Among 13 crystals of space group Pc, one with a volume per atom of 22.044 Å³ to within 0.700 Å³ is sought. Candidates are calculated one after another, using PBE in VASP.

The candidates and their known mean atomic mass are listed below.

| candidate | mean atomic mass (u) |
|---|---|
| TaNbN2 | 75 |
| Ga3AlN4 | 37 |
| Ta2AsP | 117 |
| HfWSe4 | 113 |
| ZrWTe4 | 131 |
| HfWO5 | 63 |
| AlGa2InAs2N2 | 57 |
| AlGaSbN | 58 |
| HfWS4 | 82 |
| Ga3InO6 | 42 |
| ZnCd2HgTe2Se2 | 113 |
| ZrWN2O2 | 56 |
| Na2ZnSiO4 | 25 |

For crystals of space group Pc, earlier results indicate that the volume per atom is mostly larger where the mean atomic mass is higher. This trend is used to select the next candidate.

Ga3AlN4 is calculated first. Its volume per atom is 11.476 Å³. Since the value falls short of the target, the search moves to a higher mean atomic mass and takes HfWS4 (82 u). Its result is 19.205 Å³. As the result lies below the target, HfWSe4 is chosen next for its higher mean atomic mass of 113 u. It yields 22.492 Å³. The value is within the tolerance of the target, so this is the crystal that was looked for, and three runs were needed.